Target: a density of states near the Fermi level of 1.080 states/eV per atom, within 0.060 states/eV per atom. Candidates: 12 films that contain rhodium. Method: PBE in VASP 6.6.1, one calculation at a time. Each candidate has a known mean nearest-neighbour distance from earlier work. The values are these:

| candidate | crystal structure | film | mean nearest-neighbour distance (Å) |
|---|---|---|---|
| Co2Rh(0001) | – | 12 Å, Rh at the surface | 2.475 |
| RhIr(110) | Pmmm | 4.4 Å | 2.645 |
| Rh3Ge2As(001) | – | 10 Å, As at the surface | 2.475 |
| Co2Rh3(111) | – | 11 Å, Co at the surface | 2.565 |
| Pd2Rh(100) | C2/m | 20.2 Å | 2.709 |
| RhRu3(010) | Pmmn | 6.5 Å | 2.603 |
| Co2Rh3Re5(110) | – | 10 Å, Co at the surface | 2.558 |
| RhRuO4(001) | P2_1/c | 10.3 Å | 1.924 |
| Pt3Rh2(001) | – | 10 Å, Rh at the surface | 2.712 |
| Pd3Pt5Rh2(101) | – | 11 Å, Rh at the surface | 2.750 |
| Al5Co2Rh3(100) | C2/m | 6.0 Å | 2.484 |
| Rh2Ru3(111) | – | 11 Å, Rh at the surface | 2.656 |

In films that contain rhodium, the density of states near the Fermi level is mostly higher where the mean nearest-neighbour distance is larger. Earlier results show this, and we use it to choose.

The first candidate is Pd2Rh(100). Its density of states near the Fermi level comes out at 2.224 states/eV per atom. The last result is too high. So a crystal with a smaller mean nearest-neighbour distance is next: Co2Rh(0001), with 2.475 Å. It gives 1.119 states/eV per atom. The tolerance is met, so this is the crystal we wanted.